**Selecting among crystals that contain yttrium by Young's modulus**

This section identifies which of 8 crystals that contain yttrium reaches a Young's modulus of 274.7 GPa to within 8.0 GPa. Each candidate is calculated in turn with PBEsol in VASP 6.6.1.

The volume per atom of each candidate is known from earlier calculations and is listed below.

| candidate | volume per atom (Å³) |
|---|---|
| CaY2Se4 (P2/m) | 27.408 |
| YPtSb (half-Heusler) | 23.188 |
| Y2InCu (P4/mmm) | 23.268 |
| YScAl2N4 (C2/m) | 10.563 |
| YGa2InN4 (P2/m) | 11.406 |
| YSc3Pt4Sb4 (P-43m) | 21.533 |
| Y2AlGaO6 (P-6m2) | 11.979 |
| Y2GaN3 (P3m1) | 15.716 |

Among crystals that contain yttrium, a larger volume per atom mostly goes with a lower Young's modulus, according to earlier results. The search uses this trend.

We start with Y2GaN3, which gives 83.2 GPa. This is below the target, so a crystal with a smaller volume per atom is next: YScAl2N4, with 10.563 Å³. It gives 293.2 GPa. Drawing a straight line through the last two points gives a volume per atom of about 11.017 Å³ for the target. YGa2InN4, with 11.406 Å³, is the nearest of those left and gives 147.6 GPa. The search ended without a match. The results so far and the rule that guided the search place the wanted crystal at a volume per atom between 10.563 Å³ and 11.406 Å³, but none of the untried candidates falls in that range. The closest value came from YScAl2N4, at 293.2 GPa.